### Which of the crystals of space group Im-3 that contain oxygen has the wanted lattice parameter a

Question: which of 11 crystals of space group Im-3 that contain oxygen has a lattice parameter a of 7.600 Å, within 0.008 Å? The lattice parameter a is calculated with PBE+U in VASP, one candidate at a time.

Known beforehand is the mean atomic mass of every candidate:

```
candidate    mean atomic mass (u)
Mn3AgRu4O12                    43
SrCo3Ir4O12                    61
Mn4Cu3BiO12                    41
MgCr7O12                       29
LaMn4Co3O12                    36
LaCo3Rh4O12                    46
NaMn4Co3O12                    31
Mn4Fe3AgO12                    34
YMn7O12                        33
Mn4Ni3AuO12                    39
BaCr7O12                       35
```

Since earlier results for crystals of space group Im-3 that contain oxygen mostly pair a higher mean atomic mass with a larger lattice parameter a, the search is guided by the mean atomic mass.

1. Starting with Mn4Fe3AgO12, the calculation gives 7.456 Å.
2. To raise the result, the next crystal has a higher mean atomic mass: Mn3AgRu4O12, 43 u, giving 7.573 Å.
3. Linear estimate from the last two results: mean atomic mass about 45 u. The nearest remaining candidate, LaCo3Rh4O12 at 46 u, gives 7.521 Å.
4. LaCo3Rh4O12 does not follow the guide, as its result moved away from the target. So more than mean atomic mass matters, and the search continues. To raise the result, the next crystal has a higher mean atomic mass: SrCo3Ir4O12, 61 u, giving 7.605 Å.

The search is over: this is the crystal sought. Total: four runs.